The question is which of 10 crystals that contain manganese has a maximum zone-centre phonon frequency without LO shift of 231.36 cm⁻¹ to within 20.00 cm⁻¹. The maximum zone-centre phonon frequency without LO shift is obtained candidate by candidate from PET-OMat-S calculations in UPET 0.3.1.

The following table gives the mean nearest-neighbour distance of every candidate, as found in earlier calculations.

| candidate | structure | mean nearest-neighbour distance (Å) |
|---|---|---|
| Li2MgMnPd4 | R-3m | 2.63 |
| Mn2CuAuAs2 | P-4m2 | 2.59 |
| La2VMnO6 | R-3 | 2.07 |
| MnFePd2 | P4/mmm | 2.70 |
| MnW3 | R-3m | 2.70 |
| Mn2InB2 | Cmmm | 2.09 |
| Ti2MnFe | P4/mmm | 2.57 |
| MnFe2Ni6Pd3 | Pmm2 | 2.58 |
| Mn4Fe5Pt | P4/mmm | 2.46 |
| Mn3Ga2Co6Sb | P-3m1 | 2.46 |

To decide which candidate to try, we rely on earlier results for crystals that contain manganese, in which those with a larger mean nearest-neighbour distance mostly have a lower maximum zone-centre phonon frequency without LO shift.

1. Mn3Ga2Co6Sb is calculated first, and its maximum zone-centre phonon frequency without LO shift is 265.53 cm⁻¹.
2. Since the result is above the target, we turn to a crystal with a larger mean nearest-neighbour distance, namely Ti2MnFe (2.57 Å). It gives 335.22 cm⁻¹.
3. The result for Ti2MnFe moved away from the target, against the rule of thumb, so the mean nearest-neighbour distance is not all that counts. The search continues nonetheless. Since the result is above the target, we turn to a crystal with a larger mean nearest-neighbour distance, namely MnFePd2 (2.70 Å). It gives 224.62 cm⁻¹.

This crystal satisfies the target of 231.36 cm⁻¹, which ends the search.